## Locating the wanted effective electron mass among crystals that contain boron

The search covers 13 crystals that contain boron and looks for an effective electron mass of 0.335 mₑ within 0.020 mₑ. Each candidate is calculated in turn with r2SCAN+D3(BJ) in GPAW. The table lists the minimum direct gap for each candidate, taken from earlier calculations.

| candidate | minimum direct gap (eV) |
|---|---|
| AlBN2 (P-4m2) | 3.656 |
| BP (zinc blende) | 3.613 |
| AlBSbAs (R3m) | 1.511 |
| AlB3As4 (Imm2) | 1.016 |
| GaBP2 (P-4m2) | 0.957 |
| BN (zinc blende) | 9.610 |
| B2PN (P-6m2) | 0.577 |
| RbBe2BO3F2 (R32) | 7.036 |
| InB4As2N3 (Cm) | 1.121 |
| LiBe2BO3F2 (R32) | 7.362 |
| AlB2PN2 (Cm) | 1.464 |
| Al3B5N8 (Amm2) | 3.131 |
| B3AsP2 (I-4m2) | 1.244 |

In earlier results on crystals that contain boron, minimum direct gaps and effective electron masses mostly rise together, a larger minimum direct gap going with a larger effective electron mass. The search relies on this. Starting with Al3B5N8, the result is 0.523 mₑ. This is too high, so the next candidate has a smaller minimum direct gap: GaBP2, with 0.957 eV. It gives 0.256 mₑ. The linear estimate from the last two results is a minimum direct gap of about 1.600 eV. The closest candidate left is AlBSbAs, at 1.511 eV, which gives 0.329 mₑ. This is the crystal being looked for. The search ends after three runs.